### Search over biaxial strain in the (010) plane for a target band gap of Sr3ZrSn2O9 (Cmmm)

This search looked for the biaxial strain in the (010) plane that brought the band gap of Sr3ZrSn2O9 (Cmmm) to 3.46 eV, within 0.03 eV, using SCAN calculations in VASP. The crystal structures had been relaxed with PBEsol before these calculations. Runs were possible only at -2, -1, 0, +1 and +2 %.

A first run was made at 0 %, giving 3.33 eV. Since the result was too low and a single run did not show the direction, -2 % was tried next. The value there was 3.60 eV. A linear estimate from the last two runs put the target at about -1.0 %, so the next run was at -1 %, the closest setting available. It gave 3.47 eV. Since this lay within the tolerance, the search was complete.

All runs described above are listed below in the order in which they were carried out.

```
strain (%),band gap (eV)
0,3.33
-2,3.60
-1,3.47
```